Screening crystals that contain selenium for a target transverse speed of sound

The target is a transverse speed of sound of 2.13 km/s, within 0.04 km/s, among 13 crystals that contain selenium. We evaluate the candidates singly with PBEsol in the unnamed plane-wave code.

For every candidate, we know the mean atomic mass in advance, as the table shows.

```
candidate            mean atomic mass (u)
In2Ag2SeS3 (C2)                        78
Hg4Te3Se (P-4m2)                      158
Mg2Zn2CdSe5 (Imm2)                     69
Zn3Te2Se (I-4m2)                       88
ScAlCu2SeS3 (P1)                       47
Hg2SeS (I-42d)                        128
K2SeS2 (Cmc2_1)                        44
Li2Al2TeSe3 (C2)                       54
CdSnSe2 (R3m)                          97
CdCu2SiSe2S2 (Fmm2)                    61
ZnSe (wurtzite)                        72
Cd2Hg2Te3Se (P3m1)                    136
FeCu3Se2S2 (Cmm2)                      59
```

The search draws on earlier results for crystals that contain selenium, in which the transverse speed of sound is mostly lower where the mean atomic mass is higher.

1. Our first calculation, on ZnSe, returns 2.29 km/s.
2. Too high. The next candidate, Zn3Te2Se, has a higher mean atomic mass (88 u) and yields 2.12 km/s.

With this result the search finds its crystal and stops after two runs.